Goal: find which of 12 films with (110) faces that contain ruthenium comes to a work function of 4.471 eV, within 0.020 eV. I ran PBE in GPAW 26.7.0, one candidate after another. From earlier calculations I have the mean nearest-neighbour distance for every candidate:

| candidate | crystal structure | film | mean nearest-neighbour distance (Å) |
|---|---|---|---|
| Al2Fe3Ru3(110) | – | 8 Å, Ru at the surface | 2.507 |
| Co2RhRu(110) | P4/mmm | 3.7 Å | 2.457 |
| ScRu(110) | – | 9 Å, Sc at the surface | 2.720 |
| ZrHfRu2(110) | – | 9 Å, Zr at the surface | 2.745 |
| TaAlNiRu(110) | P4mm | 10.7 Å | 2.553 |
| AlRu(110) | – | 11 Å, Al at the surface | 2.589 |
| TiRu(110) | CsCl type | 10.9 Å | 2.617 |
| FeRu(110) | CsCl type | 6.3 Å | 2.519 |
| HfTiRu2(110) | – | 9 Å, Ti at the surface | 2.643 |
| TaAlCoRu(110) | P4mm | 6.6 Å | 2.546 |
| AlCuRu(110) | – | 8 Å, Ru at the surface | 2.439 |
| NbAlRu2(110) | Heusler | 4.4 Å | 2.533 |

In earlier results for films with (110) faces that contain ruthenium, the work function is mostly smaller when the mean nearest-neighbour distance is larger. This trend guides the choice.

The search starts at HfTiRu2(110), whose work function is 4.426 eV.

To bring the value up I chose AlRu(110), with a smaller mean nearest-neighbour distance (2.589 Å). It gives 4.707 eV.

Linear estimate: mean nearest-neighbour distance of about 2.634 Å. Nearest candidate left: TiRu(110) (2.617 Å), result 4.468 eV.

This is the crystal I was looking for, so the search ends here.